## Screening films that contain lithium by electron affinity

Goal: among 12 films that contain lithium, one with an electron affinity of 3.634 eV, within 0.200 eV. Candidates run one by one with PBEsol in CP2K 2026.2. All structures had been relaxed with r2SCAN before these calculations.

From earlier calculations, the candidates have the following band gaps.

| candidate | crystal structure | film | band gap (eV) |
|---|---|---|---|
| LiBO2(010) | P2_1/c | 10.9 Å | 5.3 |
| LiHC2O2(010) | P-1 | 9.4 Å | 3.0 |
| Li2MgZrO4(100) | I-4m2 | 8.4 Å | 3.9 |
| Li5NCl2(11-20) | R-3m | 9.0 Å | 1.7 |
| LiGaPb2O6(10-10) | P-31m | 14.0 Å | 0.2 |
| LiNbO3(11-20) | R3c | 10.3 Å | 3.2 |
| LiSbO3(11-20) | R-3 | 5.2 Å | 1.9 |
| Li2SiO3(110) | Cmc2_1 | 4.7 Å | 3.9 |
| Li5AlO4(010) | Pmmn | 12.8 Å | 3.3 |
| Li2CN2(100) | I4/mmm | 7.3 Å | 3.7 |
| Ba2Li2CS(11-20) | P-6m2 | 8.3 Å | 0.2 |
| Li4PH(001) | I4_1/a | 6.0 Å | 1.5 |

Among films that contain lithium, a larger band gap has mostly gone with a smaller electron affinity in earlier results. The choice follows this.

1. Run 1 is Li2SiO3(110), with electron affinity at 1.752 eV.
2. The value lies below the target, and a candidate with a smaller band gap is taken: LiSbO3(11-20) (1.9 eV), which gives 5.192 eV.
3. By a straight line through the last two points, the target lies near 2.8 eV in band gap. LiHC2O2(010) (3.0 eV) is nearest and gives 3.298 eV.

The search stops here. Judging by the results so far and the rule that guided the search, the wanted crystal has a band gap between 1.9 eV and 3.0 eV. None of the candidates not yet tried is in that range. The closest so far is LiHC2O2(010), with 3.298 eV.